This example asks at which pressure the lattice parameter b of Si2Ge (Imma) equals 11.521 Å, to within 0.010 Å. We answer it by calculations in VASP 6.6.1 with LDA. Calculations are available only at the following settings: 0, 1.5, 3, 4.5 and 6 GPa.

We start at 6 GPa and obtain 11.416 Å.

The value so far is too low. Since pressure usually shortens the lattice parameters, the next setting should lie on the side this indicates, so we try 3 GPa. It gives 11.522 Å.

This meets the target. At 3 GPa the value is 11.522 Å, and the search took two runs.

For exactly 11.521 Å, interpolation between the runs gives about 3.03 GPa.